Finding the thickness of a film with (001) faces at which YN (rock salt) has the desired minimum direct gap

Runs with HSE06@PBE in GPAW 26.7.0 were used to locate the thickness of a film with (001) faces at which the minimum direct gap of YN (rock salt) equals 1.8 eV to within 0.1 eV. Before these calculations, the structures had been relaxed with PBE. Calculations can only be done at 4.9, 7.4, 9.8 and 12.3 Å.

I started at 9.8 Å, which gives 1.4 eV. This falls short of the target. A second run at 7.4 Å is needed to see which way to move, and it gives 1.5 eV. Still short of the target, though moving the right way. A run further on at 4.9 Å gives 1.8 eV. This is close enough to 1.8 eV, and the search ends after three runs.

Here are all the runs described above, in the order they were made:

| thickness (Å) | minimum direct gap (eV) |
|---|---|
| 9.8 | 1.4 |
| 7.4 | 1.5 |
| 4.9 | 1.8 |